The aim is to find the biaxial strain in the (0001) plane that brings the in-plane stress of SiO2 (P3_221) to 1.1 GPa with a tolerance of 0.2 GPa. Calculations are carried out at the PET-OMAD-S level in UPET. Runs are available exclusively at -2, -1, +1 and +2 %, and no intermediate settings were examined.

The first calculation, at +1 %, gives 0.8 GPa. The result to date is too low. It is established that more stretching needs more tensile stress, so the search continues with +2 %, for which a value of 1.6 GPa is obtained. The target of 1.1 GPa lies between the results for the adjacent settings +1 % and +2 %, yet neither falls within the tolerance. The closer of the two is +1 %, at 0.8 GPa, and linear interpolation places the target at approximately +1.4 %.